The question is at which shear strain between [001] and [110] the maximum zone-centre phonon frequency without LO shift of ZnAu (CsCl type) comes to 144.16 cm⁻¹ to within 1.00 cm⁻¹. It is answered by calculations with MACE-MPA-0 in MACE 0.3.16. The available settings are limited to 0, +1.5, +3 and +4.5 %, and each run uses one of these.

An initial run at +3 % returns 137.19 cm⁻¹. With the result below the target and only one point available, a probe at 0 % follows and yields 124.60 cm⁻¹. Estimate (straight line through the last two runs): about +4.7 %. Next run at +4.5 %, nearest available. Result: 144.06 cm⁻¹. This is within the tolerance, and the search ends.